The volume per atom of crystals of space group P-3m1 and the search for a target value

Which of 13 crystals of space group P-3m1 has a volume per atom of 28.74 Å³, within 0.70 Å³? This is found by calculations with PBE+D3(BJ) in VASP 6.6.1, one candidate at a time.

The candidates are listed below, with their known mean atomic mass.

\begin{tabular}{lr}
\hline
candidate & mean atomic mass (u) \\
\hline
ZrHf2S6 & 71.2 \\
AlB2N3 & 15.1 \\
Ta4WS8 & 89.5 \\
AlBAs2 & 46.9 \\
TiSn3Te8 & 118.7 \\
ZrHf4Se8S2 & 100.1 \\
Hf5Se8S2 & 105.9 \\
ZrRe2O8 & 53.8 \\
LiTi3O6 & 24.7 \\
Zr2Hf3Se10 & 100.5 \\
BiSe & 144.0 \\
Li2VF6 & 19.9 \\
Hf2SnTe6 & 137.9 \\
\hline
\end{tabular}

Earlier results are available for crystals of space group P-3m1. They show that those with a higher mean atomic mass mostly have a larger volume per atom, and the candidates are chosen accordingly.

First, Hf5Se8S2 is calculated. The result is 23.69 Å³.

This is too low. So a crystal with a higher mean atomic mass is taken next: Hf2SnTe6, with 137.9 u. It gives 29.66 Å³.

The value is too high. The next candidate, TiSn3Te8, has a lower mean atomic mass (118.7 u). For it, 29.15 Å³ is obtained.

The crystal sought has therefore been found.